Screening crystals that contain selenium for a specified Young's modulus

Calculations with PET-MAD-S 1.6 in UPET were used to find, among 11 crystals that contain selenium, one whose Young's modulus is 83.5 GPa, within 3.0 GPa. One candidate was calculated at a time. From earlier calculations, the following values of volume per atom are available for the candidates:

```json
[
  {"candidate": "Hg2SeS", "structure": "Cm", "volume per atom (Å³)": 27.9},
  {"candidate": "Cd12TeSeS10", "structure": "P1", "volume per atom (Å³)": 26.3},
  {"candidate": "CuPSe", "structure": "Pnma", "volume per atom (Å³)": 19.4},
  {"candidate": "V2SeS", "structure": "Imm2", "volume per atom (Å³)": 14.4},
  {"candidate": "Ge4Te3Se", "structure": "Pm", "volume per atom (Å³)": 27.0},
  {"candidate": "Be4CdSe2S3", "structure": "R3m", "volume per atom (Å³)": 17.5},
  {"candidate": "Hf2Pt2SeS7", "structure": "Cm", "volume per atom (Å³)": 21.9},
  {"candidate": "MgPbTeSe", "structure": "R3m", "volume per atom (Å³)": 27.8},
  {"candidate": "Rb2Na2Se3S3", "structure": "Cm", "volume per atom (Å³)": 28.5},
  {"candidate": "Mg2Zn2TeSe3", "structure": "Cm", "volume per atom (Å³)": 26.0},
  {"candidate": "Hg10TeSe8S", "structure": "Cm", "volume per atom (Å³)": 29.9}
]
```

For crystals that contain selenium, a larger volume per atom has been found in earlier results to go mostly with a lower Young's modulus. The choice was guided by this.

1. The first calculation was done for Mg2Zn2TeSe3 and gave a Young's modulus of 54.8 GPa.
2. To bring the result up, CuPSe was taken next, as its volume per atom of 19.4 Å³ is smaller. It gave 83.0 GPa.

This crystal is therefore the one that was looked for, and the search was ended there.